The formation energy of crystals of four elements: a targeted search

Among 13 crystals of four elements, we seek one whose formation energy equals -2.947 eV/atom within 0.100 eV/atom. The formation energy is computed with MACE-MPA-0+D3(BJ) in MACE 0.3.16, for a single candidate per run. Previous calculations provide the volume per atom of all candidates, and we summarise them in the table that follows.

| candidate | structure | volume per atom (Å³) |
|---|---|---|
| CaLi4B2O6 | Pnnm | 10.0 |
| Ca2ScBiO6 | R-3 | 13.4 |
| ScBiS2O | P4/nmm | 19.4 |
| LaIn2PO6 | P-3m1 | 14.4 |
| BaTiSO2 | Pmm2 | 17.5 |
| Sr2ZrGeO6 | Pmm2 | 13.1 |
| CaZrAl2O6 | R32 | 9.9 |
| NaTiCuN2 | P-4m2 | 13.8 |
| LaTiNO2 | Pmma | 12.2 |
| AlGaInAs3 | P3m1 | 24.6 |
| Sc2Zn2CdO6 | R3m | 13.0 |
| Mg6SiGeSn | Imm2 | 22.0 |
| BiSbTeSe2 | C2/m | 29.1 |

Among crystals of four elements, a larger volume per atom mostly goes with a higher formation energy, as earlier results show. We use this to choose which candidate to calculate.

We begin with Ca2ScBiO6. Result: -2.679 eV/atom. Too high. The next candidate should have a smaller volume per atom, so we take LaTiNO2, whose volume per atom is 12.2 Å³. Result: -2.887 eV/atom. This value matches the target of -2.947 eV/atom, so the crystal is the one sought, and we stop here.